This search covers 13 films with (100) faces. The target is an ionisation energy of 5.98 eV, within 0.10 eV, calculated with PBEsol in VASP 6.6.1 for one candidate at a time. Before these calculations, the structures were relaxed with PBE, which is not the method used here. The table below lists the band gap for each candidate, taken from earlier calculations.

| candidate | crystal structure | film | band gap (eV) |
|---|---|---|---|
| SrHfO3(100) | I4/mcm | 11.6 Å | 3.78 |
| Si4Ge(100) | C2/m | 16.9 Å, H-capped | 0.80 |
| TiSiO4(100) | Cmmm | 6.3 Å | 3.03 |
| Zn3Te2S(100) | I-4m2 | 4.2 Å | 1.75 |
| SnO2(100) | rutile | 4.8 Å | 1.75 |
| Al2Ga3P5(100) | I-4m2 | 7.8 Å | 1.24 |
| ZrTiO4(100) | C2/m | 5.1 Å | 2.23 |
| HfO2(100) | P4_2/nmc | 5.4 Å | 2.56 |
| ZrO2(100) | Pca2_1 | 8.0 Å | 3.70 |
| Al3B2P5(100) | Imm2 | 7.2 Å | 0.91 |
| Al3AsP2(100) | I-4m2 | 5.9 Å | 0.34 |
| As2Te3(100) | C2/m | 20.9 Å | 0.48 |
| SrTiO3(100) | I4/mcm | 11.1 Å | 2.46 |

Earlier results for films with (100) faces show that those with a larger band gap mostly have a higher ionisation energy. This guides the choice of candidates. For the first candidate, Al3AsP2(100), the ionisation energy is found to be 5.52 eV. Since the result is too low, Si4Ge(100) is chosen next for its larger band gap of 0.80 eV. The result is 4.63 eV. Contrary to expectation, the result for Si4Ge(100) moved away from the target. This shows that the band gap alone is not decisive. The search proceeds. As the value is below the target, ZrTiO4(100) is tried next, having a larger band gap (2.23 eV). It yields 5.97 eV. This matches the target of 5.98 eV within the tolerance, so the search is complete.